## Searching crystals of space group Imm2 for a target maximum atomic spin moment

Which of 11 crystals of space group Imm2 has a maximum atomic spin moment of 1.953 μB, within 0.080 μB? We calculate the maximum atomic spin moment with PBEsol in Quantum ESPRESSO 7.5, one candidate at a time. Earlier calculations supply the mean nearest-neighbour distances listed here for all candidates.

| candidate | mean nearest-neighbour distance (Å) |
|---|---|
| HfTiCrN3 | 2.09 |
| HfIn2Cu2SnO8 | 2.04 |
| SrRu2PbO6 | 2.08 |
| FeCoNi | 2.44 |
| CoNi2Pt2 | 2.45 |
| FeCoPt | 2.55 |
| ZrHfVN3 | 2.00 |
| FeCoPd | 2.52 |
| TaNbCrN3 | 2.10 |
| CaZrMn2Co2 | 2.58 |
| MnFeCo2 | 2.42 |

Among crystals of space group Imm2, earlier results show that a larger mean nearest-neighbour distance mostly goes with a larger maximum atomic spin moment. This guides the choice.

The first candidate is FeCoNi, with a maximum atomic spin moment of 2.551 μB.

That is too high, so the next candidate has a smaller mean nearest-neighbour distance: TaNbCrN3, at 2.10 Å. It gives 2.113 μB.

Since the value is too high, we choose HfIn2Cu2SnO8, whose mean nearest-neighbour distance is smaller at 2.04 Å. Its result is 0.144 μB.

A straight line through the last two results puts the target at a mean nearest-neighbour distance of about 2.10 Å. Of the remaining candidates, HfTiCrN3 comes closest (2.09 Å) and gives 1.935 μB.

This crystal is the one the search looks for, and the search ends after four runs.